Search over strain along [010] under uniaxial stress for a wanted mean nearest-neighbour distance of Si5Ge (C2/m)

It was to be found at which strain along [010] under uniaxial stress the mean nearest-neighbour distance of Si5Ge (C2/m) comes to 2.3590 Å, within 0.0004 Å. For this, calculations were run with Tersoff in LAMMPS. Runs can only be carried out at the following settings: -2, -1, 0, +1 and +2 %.

A value of 2.3539 Å was obtained from the first run, at -1 %.

It is known that stretching a crystal usually moves its atoms apart. With the current value too low, the search was therefore moved to 0 %, where 2.3568 Å was found.

The last two runs, joined by a straight line, reach the target at about +0.8 %. The run at +1 %, the nearest available setting, gave 2.3589 Å.

The target of 2.3590 Å is met within the tolerance, so no further runs were needed.